Search among 8 crystals of space group Cm that contain arsenic for a band gap of 1.1 eV, tolerance 0.1 eV. Each candidate run separately with RPBE in VASP 6.6.1. Structures were relaxed beforehand with a different method, PBEsol. Each candidate's mean atomic mass is already available. Here it is.

| candidate | mean atomic mass (u) |
|---|---|
| AlGa4SbAs4 | 72.7 |
| Al3Ga2In4Sb3As6 | 83.0 |
| AlGa4SbAs2P2 | 63.9 |
| Ge4As2IBr | 80.9 |
| Ga2In2Sb3As | 101.2 |
| Tl3AsSe2S | 125.4 |
| GaIn7Sb7As | 112.5 |
| GaAlAs2 | 61.6 |

Earlier results on crystals of space group Cm that contain arsenic: as the mean atomic mass rises, the band gap mostly falls. A higher mean atomic mass usually means a smaller band gap. This guides which candidate to try. Began with Tl3AsSe2S, which gives 0.4 eV. Too low a result points to a lower mean atomic mass, and Ge4As2IBr, at 80.9 u, is calculated next, yielding 0.0 eV. Wrong direction with Ge4As2IBr, despite its mean atomic mass. Keep searching. Under target, so lower mean atomic mass next. Candidate GaAlAs2, mean atomic mass 61.6 u. Result: 1.1 eV. That matches the target of 1.1 eV. This is the crystal we looked for.